The task is to find which of 13 crystals of space group I4/mmm that contain oxygen has an elastic constant C13 of 50.0 GPa, to within 3.0 GPa. We work through the candidates one by one. The calculations use PBEsol in VASP.

Below is the formation energy of each candidate. These numbers are from earlier calculations.

```
candidate    formation energy (eV/atom)
Na2HgO2                          -1.111
HfSn2O6                          -2.220
Rb2HgO2                          -1.081
K2Na2I2O                         -1.345
KAgO                             -0.822
Ba4As2O                          -1.501
Sr2TiO4                          -3.184
Sr2Mg3As2O2                      -1.731
Ca4P2O                           -1.730
K2HgO2                           -1.115
Mg3Pb2As2O2                      -0.980
Cs2HgO2                          -1.091
Ba2NbO4                          -2.913
```

I used a trend from earlier results for crystals of space group I4/mmm that contain oxygen. In these, a higher formation energy mostly comes with a lower elastic constant C13. First we calculate Na2HgO2. It gives 22.9 GPa. The value is too low, so the next crystal needs a lower formation energy. We try Sr2Mg3As2O2 (-1.731 eV/atom) and get 28.0 GPa. Since the result is too low, we look for a lower formation energy. HfSn2O6 has -2.220 eV/atom. Its result is 77.5 GPa. The closest result was Sr2Mg3As2O2's, at 28.0 GPa. It is still outside the range where the wanted crystal should be. That range is -2.220 eV/atom to -1.731 eV/atom for the formation energy, based on the results so far and the search rule. No untried candidate falls inside it, so the search ends here.